Electron affinity across films with (110) faces: searching for a target value

The question is which of 13 films with (110) faces has an electron affinity of 3.846 eV, within 0.090 eV. The electron affinity is calculated with PBE in GPAW, one candidate at a time. The crystal structures were relaxed beforehand with PBEsol, not with the method used for these values. For each candidate, the band gap is known from earlier work. The table lists them.

| candidate | crystal structure | film | band gap (eV) |
|---|---|---|---|
| AlP(110) | zinc blende | 9.7 Å | 1.00 |
| AlAs(110) | zinc blende | 10.0 Å | 0.76 |
| Pb3TeSe2(110) | I4/mmm | 6.2 Å | 0.95 |
| SiTe2(110) | I-42d | 6.7 Å | 1.04 |
| ZnSe(110) | zinc blende | 15.9 Å | 1.69 |
| ZnTe(110) | zinc blende | 17.3 Å | 1.69 |
| SiO2(110) | C222_1 | 4.3 Å | 5.96 |
| NaCl(110) | rock salt | 9.9 Å | 4.32 |
| ZrTiO4(110) | Pmc2_1 | 7.1 Å | 3.39 |
| SiC(110) | zinc blende | 9.2 Å, H-capped | 2.01 |
| NaBr(110) | rock salt | 4.2 Å | 3.91 |
| In5Sb2As3(110) | – | 11 Å, Sb at the surface | 0.44 |
| LiAgTe(110) | half-Heusler | 6.9 Å | 0.76 |

What helps in picking candidates is that, for films with (110) faces, earlier results mostly pair a larger band gap with a smaller electron affinity.

The calculation for NaCl(110), the first candidate, gives 1.881 eV.

We are below the target, so I chose In5Sb2As3(110), which has a smaller band gap (0.44 eV). The calculation gives 4.003 eV.

Too high. A larger band gap should help, so AlAs(110) is next, with a band gap of 0.76 eV, and it gives 4.434 eV.

That goes against the rule of thumb: AlAs(110) is further from the target, so the band gap alone doesn't decide it. We are above the target, so I chose SiC(110), which has a larger band gap (2.01 eV). The calculation gives 3.099 eV.

A straight line through the last two results puts the target at a band gap of about 1.31 eV. Of the remaining candidates, SiTe2(110) comes nearest (1.04 eV), and it gives 3.797 eV.

So this crystal is the one, found after five runs.